Goal: find which of 13 crystals that contain iron has a volume per atom of 11.16 Å³, within 0.40 Å³. We calculate the volume per atom one candidate at a time with PBE in Quantum ESPRESSO 7.5. Here is the mean atomic mass for every candidate, known before the search:

```
candidate	mean atomic mass (u)
FeCo2Ni (P4/mmm)	58.1
FeNiC2O6 (R-3)	23.5
Fe2RuBiO6 (R3)	51.8
SrFe2PbO6 (P4/mmm)	50.3
LaFe4As12 (Im-3)	74.2
Fe4N (P-43m)	47.5
Fe5CuRh4 (P4/m)	75.4
FeB (Cmcm)	33.3
LiFeH4 (Cmmm)	11.1
ZnAl3FeNi3 (P4mm)	47.3
LaFeSe3 (cubic perovskite)	86.3
Fe7Ni (Im-3m)	56.2
FeRuBi2O6 (R3)	67.1
```

For crystals that contain iron, past results show mean atomic mass and volume per atom mostly rising together: a higher mean atomic mass, a larger volume per atom. That steers the search.

1. FeNiC2O6 goes first and gives 9.56 Å³.
2. Below target. Next is FeB, with a higher mean atomic mass (33.3 u). Result: 8.01 Å³.
3. Not what the rule of thumb predicted: FeB is further off. Mean atomic mass isn't everything here. On to the next. Since the value falls short of the target, we choose a higher mean atomic mass: SrFe2PbO6 (50.3 u), which gives 11.60 Å³.
4. The linear estimate points to a mean atomic mass of about 48.2 u. Closest among the rest is Fe4N, with 47.5 u. Result: 11.32 Å³.

That matches 11.16 Å³ within the tolerance, so this is our crystal.